Goal for Mg2ZnO3 (P-3m1): find the share of Mg replaced by Cd at which its mean nearest-neighbour distance reaches 2.2543 Å, within 0.0070 Å. We calculate this with PBEsol in Quantum ESPRESSO 7.5. The available settings are limited to 0, 25, 50, 75 and 100 %, and the answer must be sought among these.

First run at 0 %: 2.1069 Å.
Since the first run already used an extreme setting and its value was too low, the search can only move one way. 25 % is next and gives 2.1360 Å.
Right direction, not far enough yet. Next is 75 %: 2.2096 Å.
The last step helped but didn't reach the target. Next, 100 %, with 2.2523 Å.
This falls within the tolerance of the target, and the search ends after four runs.

All runs so far, in the order we ran them:

| share replaced (%) | mean nearest-neighbour distance (Å) |
|---|---|
| 0 | 2.1069 |
| 25 | 2.1360 |
| 75 | 2.2096 |
| 100 | 2.2523 |